**Pressure required for a target change in volume per atom in CsW2N6 (Fd-3m)**

The pressure at which the change in volume per atom of CsW2N6 (Fd-3m) reaches −4.3 %, within 0.5 %, is sought by calculations with PBE in VASP. Runs are possible only at the following settings: 2.5, 5, 7.5 and 10 GPa.

The search is started at 5 GPa, where −5.2 % is obtained. The value falls short of the target. Since the direction is not known from a single run, a second run is made at 10 GPa, giving −9.9 %.

The search is reversed after a step in the wrong direction, and 2.5 GPa is calculated next, giving −2.7 %. −4.3 % is bracketed by the results for 2.5 GPa and 5 GPa, two neighbouring settings, but neither result is within the tolerance, so no setting is found. The nearest result, −5.2 %, was obtained for 5 GPa. Interpolation along a straight line between the two gives about 4.1 GPa.

All runs described above are listed below in the order in which they were made.

| pressure (GPa) | change in volume (%) |
|---|---|
| 5 | −5.2 |
| 10 | −9.9 |
| 2.5 | −2.7 |